# Search among crystals of space group Cm for a specified band gap

The aim is to find which of 15 crystals of space group Cm has a band gap of 0.52 eV, to within 0.10 eV. The band gap is calculated for one candidate at a time with PBEsol in VASP.

The candidates, with their previously known mean atomic masses, are these:

| candidate | mean atomic mass (u) |
|---|---|
| Zr2SiGe3N8 | 38.61 |
| YScN2 | 40.47 |
| ZrTiPb2Se6 | 102.73 |
| AlGa2BAs4 | 59.62 |
| Au4Pb2SbP3 | 141.70 |
| YSc3GaInN6 | 41.03 |
| YAlGa2O6 | 35.13 |
| ScNbSiGeTe8 | 104.95 |
| Ba3SrCu4O8 | 55.11 |
| Hg5PbSe3S3 | 128.60 |
| InB5As6 | 51.53 |
| Zn5CdTeSeS4 | 64.51 |
| AlGaPN | 35.42 |
| Zr2Hf3C4N | 78.00 |
| ScTaNbAlO8 | 39.48 |

Earlier results for crystals of space group Cm show that those with a higher mean atomic mass mostly have a smaller band gap, and this guides the choice of candidates.

The search starts with Ba3SrCu4O8, which gives 0.00 eV.

With the value below the target, a candidate with a lower mean atomic mass is needed, and Zr2SiGe3N8 (38.61 u) gives 1.08 eV.

Linear estimate from the last two results: mean atomic mass about 47.17 u. Closest remaining candidate: InB5As6, at 51.53 u. Result: 0.55 eV.

This is the crystal that was sought, and the search ends here.